The aim here is to find, among 14 crystals that contain potassium, one with a formation energy of −0.6366 eV/atom to within 0.0900 eV/atom. Each candidate gets its own PET-MAD-S 1.6+D3(BJ) calculation in UPET 0.3.1, one after the other.

For each candidate, the volume per atom is known from calculations done before. The values are:

```
candidate   structure  volume per atom (Å³)
KYS2             R-3m                25.418
CsK2Sb        Heusler                38.324
KLaCl4           R-3m                29.506
K4SrSe2F2      P4/mmm                34.615
KAgTe          P4/nmm                29.319
K2Ca2BrCl5       Cmmm                31.224
K5LiS3          P-62m                30.350
K3PS4           I-42m                32.833
K2AlF5         P4/mmm                15.728
KBiS2            R-3m                26.815
K2AgSbCl6       Fm-3m                29.026
KLiSb2F12        R-3m                17.920
KF          rock salt                18.479
CsKH2F4          I422                15.926
```

Earlier results for crystals that contain potassium show that those with a larger volume per atom mostly have a higher formation energy. We use this to guide the choice.

1. We began with KYS2, whose formation energy comes out at −2.3142 eV/atom.
2. Since we fell short, the next candidate is CsK2Sb, whose volume per atom is larger at 38.324 Å³. It comes out at −0.6159 eV/atom.

This is the one we were looking for, found after two runs.